RuAs2 (Pnnm): effective electron mass against biaxial strain in the (001) plane

We look for the biaxial strain in the (001) plane at which RuAs2 (Pnnm) has an effective electron mass of 0.708 mₑ. A deviation of up to 0.005 mₑ is accepted. Each run is a PBE calculation with VASP 6.6.1. Runs can be done at 0, +1, +2 and +3 % and nowhere else. Any answer has to come from one of these settings.

Starting point: +2 %. This gives 0.723 mₑ.
The result lies above the target. A second run at +1 % should show the direction. It gives 0.769 mₑ.
Wrong direction. A run at +3 %, on the other side, gives 0.698 mₑ.
The search ends without a match. The target, 0.708 mₑ, falls between the results for the neighbouring settings +2 % and +3 %. Both miss it by more than the tolerance. +3 % comes closest, at 0.698 mₑ. Interpolating linearly gives about +2.6 %.